## On the strain along [110] under uniaxial stress required for a chosen volume per atom in Hf4CN2 (I-4m2)

At which strain along [110] under uniaxial stress does the volume per atom of Hf4CN2 (I-4m2) reach 13.467 Å³, within 0.008 Å³? Calculations with r2SCAN in the unnamed code are used to find out. Results can be obtained at -2.25, -1.5, -0.75 and 0 %, but not at intermediate settings.

The search begins at -0.75 %, which gives 13.520 Å³. It is established that stretching a crystal usually gives it more volume. With the value so far too high, the search continues at -1.5 %. The result is 13.482 Å³. Since the last change fell short of the target, the search goes further, to -2.25 %. It yields 13.442 Å³. No setting meets the tolerance. The target of 13.467 Å³ lies between the results for -2.25 % and -1.5 %, which are neighbouring settings, but neither result is close enough. The closer is -1.5 %, with 13.482 Å³. A straight line between the two results reaches the target at about -1.78 %.